Selection from crystals of four elements by Debye temperature

Among 10 crystals of four elements, one with a Debye temperature of 351.65 K, within 20.00 K, was sought. Each candidate was calculated in turn with PBE in SIESTA.

For each candidate the volume per atom was known from earlier calculations, as listed in the following table.

\begin{tabular}{lr}
\hline
candidate & volume per atom (Å³) \\
\hline
Li2AsPSe4 (P1) & 22.57 \\
LiMgPtSn (F-43m) & 17.32 \\
ScZrRu6C2 (P4/mmm) & 13.70 \\
Ba2LaNbO6 (C2/m) & 16.51 \\
La2MgAu2Sn (P3m1) & 26.72 \\
Ga3InSb2As2 (Amm2) & 28.87 \\
Cs2GaTlF6 (Fm-3m) & 20.25 \\
HfZn4SnO8 (F-43m) & 12.03 \\
NaLiSiH6 (F-43m) & 10.04 \\
Na4PtRuSb4 (C2/m) & 25.98 \\
\hline
\end{tabular}

Among crystals of four elements, earlier results had shown that the Debye temperature was mostly lower where the volume per atom was larger. The candidates were picked with this in mind.

The search began with ScZrRu6C2, which gave 559.65 K. This was too high, so a crystal with a larger volume per atom came next: Li2AsPSe4, whose volume per atom was 22.57 Å³. It gave 223.29 K. A linear estimate from the last two results pointed to a volume per atom of about 19.19 Å³. The nearest remaining candidate was Cs2GaTlF6 (20.25 Å³), which gave 206.02 K. Against the rule of thumb, Cs2GaTlF6 took the result further from the target. The volume per atom was clearly not the only factor, and the search continued. Being too low, the result pointed to a smaller volume per atom. Ba2LaNbO6 (16.51 Å³) was calculated next and gave 349.38 K. This was the crystal that was sought, and the search stopped after four runs.